In this part I wanted to find out at which biaxial strain in the (001) plane the mean nearest-neighbour distance of Hg2TeS (P-4m2) reaches 2.692 Å, within 0.001 Å. To answer this I ran calculations with PBE in VASP. My calculations are limited to the settings -1, -0.5, 0, +0.5 and +1 %.

My first run, at -0.5 %, gave 2.695 Å. The value so far was too high. Since stretching a crystal usually moves its atoms apart, I moved to -1 %, which gave 2.692 Å. Since this lies within the tolerance, I took it as the final result and stopped.